We looked for the pressure at which Ge3PbTe4 (R3m) has a minimum direct gap of 0.432 eV, to within 0.010 eV, using WC in PySCF 2.15.1. The crystal structures had been relaxed with HSE06 before these calculations. Only the settings 0, 1, 2 and 3 GPa were available for the runs.

A first run was made at 0 GPa and gave 0.696 eV. After the first run at the end of the range gave too high a value, the only settings left were on one side of it. We ran 2 GPa next. The result was 0.519 eV. A straight line through the last two runs reached the target at about 3.0 GPa. The nearest available setting was 3 GPa, which gave 0.439 eV. It lay within the tolerance, and the search stopped there.